Zr2Ag (I4/mmm): product of resistivity and mean free path against pressure

Aim: find the pressure at which Zr2Ag (I4/mmm) has a product of resistivity and mean free path of 13.8 ×10⁻¹⁶ Ω m², within 0.1 ×10⁻¹⁶ Ω m². Method: PBEsol, run in VASP 6.6.1. Runs are possible only at 0, 1.5, 3, 4.5 and 6 GPa.

First run at 4.5 GPa: the result is 12.4 ×10⁻¹⁶ Ω m². The value is below the target. With only one run the direction is unclear, so 6 GPa is tried next, giving 11.9 ×10⁻¹⁶ Ω m². A straight line through the last two runs reaches the target at about 0.3 GPa. The nearest available setting, 0 GPa, gives 13.8 ×10⁻¹⁶ Ω m². This is close enough, and the search ends.

All runs described above, in the order they were made:

| pressure (GPa) | resistivity × mean free path (×10⁻¹⁶ Ω m²) |
|---|---|
| 4.5 | 12.4 |
| 6 | 11.9 |
| 0 | 13.8 |